We sought the biaxial strain in the (0001) plane at which the volume per atom of ZrTiSe2S2 (P3m1) reaches 19.764 Å³, within 0.070 Å³, using PBE+D3(BJ) calculations in the unnamed plane-wave code. Only the settings -4.5, -3, -1.5 and 0 % can be computed.

The starting point was 0 %, which gave 21.233 Å³. So far the result is too high. It is known that stretching a crystal usually gives it more volume. The search therefore moves to -1.5 %. There the value is 20.784 Å³. The last two runs define a straight line that meets the target at roughly -4.9 %. The nearest setting we could use was -4.5 %, and it gave 19.785 Å³. This meets the tolerance. In total, the search required three runs.